### Finding the right biaxial strain in the (0001) plane for the volume per atom of ScZnInO4 (R3m)

We looked for the biaxial strain in the (0001) plane that brings the volume per atom of ScZnInO4 (R3m) to 12.37 Å³, with a tolerance of 0.02 Å³, using LDA in VASP. Only the settings -1, 0, +1 and +2 % were possible for the runs.

The first run, at 0 %, gives 12.23 Å³. So far the value is too low. We know that stretching a crystal usually gives it more volume, so the next step was +1 %, which gave 12.36 Å³. That lies within the tolerance of the target, so no more runs are needed.